This search goes through 9 crystals of space group Fd-3m that contain oxygen to find one with a lattice parameter a of 9.660 Å, within 0.100 Å. The lattice parameter a is calculated with PBE in SIESTA 5.4.2, one candidate at a time.

The mean atomic mass of each candidate is already known, as listed in the table below.

```
candidate	mean atomic mass (u)
SnO2	50.2
CsAlO2	48.0
Co3O4	34.4
Ga2Ge2O7	36.1
Nb2Hg2O7	63.5
GeO2	34.9
La2Sn2O7	57.0
Y2Ge2O7	39.6
TiO2	26.6
```

Since earlier results for crystals of space group Fd-3m that contain oxygen show that a higher mean atomic mass mostly comes with a larger lattice parameter a, the mean atomic mass gives us a hint about where to look.

The first candidate is Y2Ge2O7, and its lattice parameter a comes out as 10.080 Å. That is too high, so next is a crystal with a lower mean atomic mass: GeO2, at 34.9 u. It gives 8.077 Å. A straight line through the last two results puts the target at a mean atomic mass of about 38.6 u. Among the crystals left, Ga2Ge2O7 comes nearest (36.1 u), and it gives 9.644 Å. This is the crystal we were looking for, so the search is finished.